**Volume per atom of ZnGeAs2 (I-42d) as a function of share of As replaced by P**

Task: find the share of As replaced by P that brings the volume per atom of ZnGeAs2 (I-42d) to 20.606 Å³ (tolerance 0.200 Å³). Method: PET-OMat-S, program: UPET 0.3.1. Admissible settings: 0, 25, 50, 75 and 100 %. No intermediate values can be computed.

A first calculation at 25 % returns 22.725 Å³. The value is too high, and the direction is not yet known. A second run at 50 % gives 21.959 Å³. A straight line through the last two runs reaches the target at about 94 %. The nearest available setting is 100 %, which gives 20.480 Å³. The result lies within the tolerance, and the search stops here, after three runs.